# Finding the strain along [110] under uniaxial stress that gives Mg2ZnCdO4 (P4mm) the wanted band gap

At which strain along [110] under uniaxial stress does the band gap of Mg2ZnCdO4 (P4mm) come to 0.663 eV, within 0.005 eV? We answer this with calculations using PW91 in SIESTA. Only the settings -0.8, 0, +0.8 and +1.6 % were available for the calculations.

Our first run is at 0 %, and it comes out at 0.701 eV. This is too high, but a single point does not show the direction, so we make a second run at -0.8 %. The result is 0.664 eV. That is close enough to the target of 0.663 eV, and the search stops after two runs.